## Target volume per atom for BaSrZrSnO6 (F-43m): search over biaxial strain in the (001) plane

Calculations with SevenNet-l3i5+D3(BJ) in SevenNet 0.13.0 are used to determine the biaxial strain in the (001) plane at which the volume per atom of BaSrZrSnO6 (F-43m) equals 14.522 Å³, within 0.050 Å³. Runs can be performed at -1.2, 0, +1.2 and +2.4 %, and at no other setting.

A first calculation at 0 % gives 14.427 Å³. It is known that stretching a crystal usually gives it more volume. As the value was too low, the search moved to +2.4 %, and the result was 14.932 Å³. Between 0 % and +2.4 %, where the target lies, the next run is made at +1.2 %. It gives 14.676 Å³. Neither 0 % nor +1.2 % gives a result within the tolerance of the target value, although the target of 14.522 Å³ lies between their results and no setting lies between them. The best available result is 14.427 Å³, at 0 %. By linear interpolation, the target would be reached near +0.5 %.